The volume per atom of SnPb7Se4S4 (Cmmm) depends on the biaxial strain in the (100) plane. We look for the setting that gives 27.78 Å³, within 0.02 Å³. Each run uses PET-MAD-S 1.6 in UPET 0.3.1. We restrict the search to the settings we can compute, which are -1.5, -1, -0.5 and 0 %.

At 0 % the calculation gives 27.94 Å³. Physics points the way here: stretching a crystal usually gives it more volume. With the value too high, we pick -1 %. The result is 27.61 Å³. A straight line through the last two runs reaches the target at about -0.48 %. The nearest available setting is -0.5 %. It gives 27.77 Å³. That is close enough to 27.78 Å³, and we stop here after three runs.